Using the unnamed code at the r2SCAN level, we calculate the maximum zone-centre phonon frequency without LO shift of 11 crystals that contain lutetium one at a time until a value of 662.78 cm⁻¹, within 40.00 cm⁻¹, is found. The volume per atom of each candidate, known from earlier calculations, is listed below.

```
candidate   structure  volume per atom (Å³)
Lu2Si2O7       P2_1/m                 12.29
Lu2O3            C2/m                 12.95
Lu3YNi4Sb4      P-43m                 20.36
LuHg        CsCl type                 23.70
LuSc2AlO6          R3                 11.28
LuAl2GaO6          R3                  9.90
LuH2         fluorite                 10.37
NaLuSe2          R-3m                 24.53
LuPO4        I4_1/amd                 11.46
LuScNb2O8       I-4m2                 13.50
LuScAs2O8       I-4m2                 12.07
```

In the case of crystals that contain lutetium, earlier work shows that a larger volume per atom is largely associated with a lower maximum zone-centre phonon frequency without LO shift, and the search is steered accordingly.

The first candidate, Lu3YNi4Sb4, gives a maximum zone-centre phonon frequency without LO shift of 215.28 cm⁻¹.

The result is below the target, so Lu2O3, with a smaller volume per atom of 12.95 Å³, is calculated next and gives 639.69 cm⁻¹.

The result agrees with 662.78 cm⁻¹ within the tolerance, so this crystal is the one sought.